Determination of the share of Cl replaced by Br at which NaCl (rock salt) attains a specified lattice parameter a

At what share of Cl replaced by Br does the lattice parameter a of NaCl (rock salt) reach 5.920 Å, within 0.020 Å? Calculations with PBE in Quantum ESPRESSO are used to answer this. Results can be obtained at 0, 25, 50, 75 and 100 % and at no other setting.

Starting at 0 %, one obtains 5.704 Å. The search began at the end of the range. That first value was too low. So the remaining settings all lie on one side. Next comes 25 %, which gives 5.798 Å. A linear estimate from the last two results places the target near 57 %. The closest setting that can be used is 50 %, which yields 5.885 Å. The previous step moved towards the target without reaching it. Continuing to 100 % yields 6.042 Å. Since the results at 50 % and 100 % bracket the target, 75 %, which lies between the two, is tried next and gives 5.966 Å. No available setting meets the target. Settings 50 % and 75 % are adjacent and bracket 5.920 Å, yet both miss it by more than the tolerance. The nearer result, 5.885 Å, comes from 50 %, and a straight line between the two results crosses the target at roughly 61 %.

The runs described above are listed below in the order in which they were carried out.

| share replaced (%) | a (Å) |
|---|---|
| 0 | 5.704 |
| 25 | 5.798 |
| 50 | 5.885 |
| 100 | 6.042 |
| 75 | 5.966 |